### Adjusting biaxial strain in the (11-20) plane to reach a chosen volume per atom in CaMg2BiP (P3m1)

Which biaxial strain in the (11-20) plane brings the volume per atom of CaMg2BiP (P3m1) to 27.42 Å³, within 0.07 Å³? Calculations with LAK, done in VASP, settle this. The choice of setting is limited to 0, +1.2, +2.4 and +3.6 %.

First run at 0 %. Result: 26.06 Å³. The value is too low. We know that stretching a crystal usually gives it more volume. So we move to +1.2 %. The result is 26.49 Å³. The last two runs define a straight line. It meets the target near +3.8 %. The closest setting is +3.6 %, which gives 27.42 Å³. This is within the tolerance. The search ends.